For GaInP2 (R3m), the aim is a lattice parameter a of 3.921 Å, within 0.004 Å, and the pressure needed for it is sought through calculations with PBEsol in VASP 6.6.1. Runs could be performed at 0, 1.5, 3 and 4.5 GPa and at no other settings.

Starting at 3 GPa, the value obtained is 3.946 Å. The value so far was too high. Since pressure usually shortens the lattice parameters, the next run moved to 4.5 GPa, which gave 3.924 Å. The result falls within the tolerance, which concluded the search.